The question is at which pressure the lattice parameter c of Co11Rh (Pmm2) comes to 4.197 Å, within 0.007 Å. It was answered by calculations with PET-OMat-S using UPET. Results can be obtained at 0, 5, 10, 15 and 20 GPa, and at no other settings.

The calculation at 0 GPa, the first of the series, gave 4.355 Å. The result up to this point was too high. This, together with the fact that pressure usually shortens the lattice parameters, led to 5 GPa being calculated next, and 4.272 Å was obtained. According to a straight line through the two latest results, the target lies at about 9.5 GPa. At 10 GPa, the nearest possible setting, 4.222 Å was obtained. The last step went in the right direction but not far enough, so the next run was made further on, at 15 GPa. It gave 4.200 Å. This lies within the tolerance, and the search was ended after four runs.